**The biaxial strain in the (10-10) plane at which BaSi2 (CdI2 type) reaches a target density**

The aim here is to find the biaxial strain in the (10-10) plane that gives BaSi2 (CdI2 type) a density of 4.282 g/cm³ within 0.009 g/cm³. All calculations were done with PBEsol in SIESTA 5.4.2. Only -1.5, -0.75, 0, +0.75 and +1.5 % can be used as settings.

A first run at 0 % results in 4.326 g/cm³. At this point the result was too high. It is known that stretching a crystal usually lowers its density, so the next run used +0.75 % and gave 4.283 g/cm³. This falls within the tolerance, which ends the search after two runs.